This search targets a minimum direct gap of 0.332 eV (within 0.007 eV) for Cd5Te4Se (I-4) by varying the shear strain between [110] and [001]. All runs use LDA in CP2K 2026.2. For the crystal structures, I relied on a prior relaxation performed with r2SCAN. For this question I was limited to 0, +2.25, +4.5 and +6.75 %.

I start at +6.75 % and obtain 0.283 eV. My first result, obtained at one limit of the settings, was below the target. With only one direction left to explore, I ran +4.5 % next and obtained 0.329 eV. The result agrees with 0.332 eV within the tolerance, which concluded the search. In total I made two runs.